**CrPTe3 (C2/m): biaxial strain in the (001) plane required for a specified in-plane stress**

The in-plane stress of CrPTe3 (C2/m) depends on the biaxial strain in the (001) plane, and rev-vdW-DF2 runs in VASP are used to find where it reaches −1.076 GPa, within 0.200 GPa. The set of permitted settings is limited to -2, -1, +1 and +2 %.

A first calculation at +1 % gives 0.905 GPa. −2 % is chosen next because the value is too high and more stretching needs more tensile stress. The calculation returns −2.053 GPa. From the last two runs, a linear estimate places the target at about −1.0 %. At −1 %, the nearest setting available, the result is −0.993 GPa. The target of −1.076 GPa is met within the tolerance after three runs.

The following table records every run in the sequence in which it was carried out.

```
strain (%)  in-plane stress (GPa)
1                           0.905
−2                         −2.053
−1                         −0.993
```